Among 12 crystals of space group P2_1/m, we search for one whose mean nearest-neighbour distance is 2.40 Å within 0.03 Å. The candidates are calculated one by one with PBEsol, using CP2K.

The table below lists the mean atomic mass of each candidate, which is already known.

| candidate | mean atomic mass (u) |
|---|---|
| Pd2SiGe | 78.4 |
| NiPdGe2 | 77.6 |
| Ni2SiGe | 54.5 |
| Pt2SiGe | 122.7 |
| GeSn2N4 | 52.3 |
| Si2GeN4 | 26.4 |
| Hf2GeN4 | 69.4 |
| PdPtSi2 | 89.4 |
| HfGeO4 | 52.5 |
| RbClO3 | 33.8 |
| Zr2TiN3 | 45.4 |
| SnPbTeSe | 133.1 |

For crystals of space group P2_1/m, earlier calculations show that the mean nearest-neighbour distance is mostly larger where the mean atomic mass is higher. We made use of this trend when choosing candidates. First we calculate RbClO3 and obtain 1.82 Å. Too low, so we move to a higher mean atomic mass. The candidate PdPtSi2 has 89.4 u and gives 2.44 Å. The next candidate is chosen with a straight line through the last two results, which meets the target at a mean atomic mass of about 85.8 u. This is closest to Pd2SiGe (78.4 u), which gives 2.46 Å. Pd2SiGe did not behave as the rule of thumb predicts, so the mean atomic mass is not all that counts. The search continues from here. Since the value is too high, the next choice is NiPdGe2, with a lower mean atomic mass of 77.6 u. Its result is 2.41 Å. This crystal is the one the search was after. Finding it took four runs in total.